The band gap of crystals that contain cadmium: a search for a target value

Among 11 crystals that contain cadmium, we look for a band gap of 1.15 eV. Anything within 0.06 eV will do. The band gap comes from r2SCAN calculations in VASP, done for one candidate after another. From earlier calculations, we have the following values of mean nearest-neighbour distance.

| candidate | structure | mean nearest-neighbour distance (Å) |
|---|---|---|
| ZnCdRh4O8 | F-43m | 2.04 |
| Cd2C | antifluorite | 2.53 |
| Ga4CdAs4S | R3m | 2.44 |
| Cd2Si2SbAs3 | C2 | 2.46 |
| Cd3SiGe2N6 | C2/m | 2.08 |
| Cd4Ag5 | I4/mmm | 2.91 |
| ZnCdC2N4 | R-3m | 1.49 |
| Cd4Te3Se | P-43m | 2.75 |
| CdHg4Se5 | Imm2 | 2.67 |
| MgCd2Se3 | P6_3mc | 2.62 |
| SrCd2Si2 | P-3m1 | 2.78 |

Among crystals that contain cadmium, a larger mean nearest-neighbour distance mostly goes with a smaller band gap. This guides our choice.

We begin with Cd2Si2SbAs3. Its calculated band gap is 0.74 eV.

To bring the value up, the next candidate has a smaller mean nearest-neighbour distance: Cd3SiGe2N6 (2.08 Å). The result is 0.99 eV.

With the result below the target, the search moved to ZnCdRh4O8, whose mean nearest-neighbour distance is smaller at 2.04 Å, and obtained 1.18 eV.

This crystal meets the target, 1.15 eV, and we stop after three runs.